At what share of Br replaced by I does CsTlBr3 (cubic perovskite) reach a volume per atom of 50.487 Å³, within 0.500 Å³? I worked it out with MACE-MPA-0 calculations in MACE 0.3.16. Runs are only possible at 0, 33.3, 66.7 and 100 %, so I'll stick to those.

First I tried 33.3 %. That gives 44.171 Å³. That is too low, and one run doesn't tell me which way to go, so I made a second run at 100 %. It gives 50.414 Å³. This is close enough to 50.487 Å³, so no further runs were needed.